Finding the biaxial strain in the (100) plane at which BaSrTi2O6 (P4/mmm) reaches a target in-plane stress

I search for the biaxial strain in the (100) plane that brings the in-plane stress of BaSrTi2O6 (P4/mmm) to -5.9 GPa ± 0.5 GPa, calculating with rigid-ion Morse in LAMMPS 22 Jul 2025. Available settings: -2.4, -1.2, +1.2 and +2.4 %. Calculations at other settings are not possible.

I start at +1.2 % and obtain 2.6 GPa.

So far the result is too high. Because more stretching needs more tensile stress, the next run used -2.4 %. It gives -6.1 GPa. This meets the target within the tolerance, which ends the search after two runs.